The target is a mean nearest-neighbour distance of 2.1769 Å for InN (wurtzite), with a tolerance of 0.0010 Å. The setting to be varied is the biaxial strain in the (0001) plane. All runs use PBE in CP2K. Runs are possible at -2.4, -1.6, -0.8 and 0 %, and at no other setting.

At 0 %, the starting point, the value is 2.1949 Å. So far the result is too high. It is known that stretching a crystal usually moves its atoms apart. The search therefore moves to -0.8 %. The value there is 2.1861 Å. A linear estimate from the last two results points to about -1.64 %. We take the closest setting, -1.6 %, and obtain 2.1776 Å. That value falls within the tolerance, and the search stops here.